Search over biaxial strain in the (001) plane for a wanted mean nearest-neighbour distance of ZnCo6GeC2 (P4/mmm)

Calculations with PET-OMAD-S in UPET determine the biaxial strain in the (001) plane that brings the mean nearest-neighbour distance of ZnCo6GeC2 (P4/mmm) to 1.993 Å within 0.001 Å. Only the settings -1.6, -0.8, 0, +0.8 and +1.6 % are available for runs.

First run at 0 % gives 1.982 Å. Current value: too low. Because stretching a crystal usually moves its atoms apart, the search moves to +0.8 % and obtains 1.987 Å.

A straight line through the last two results points to about +1.76 %. The nearest setting, +1.6 %, gives 1.993 Å. That matches 1.993 Å within tolerance, and the search stops here, after three runs.

All runs, in the order made:

```
strain (%),mean nearest-neighbour distance (Å)
0,1.982
0.8,1.987
1.6,1.993
```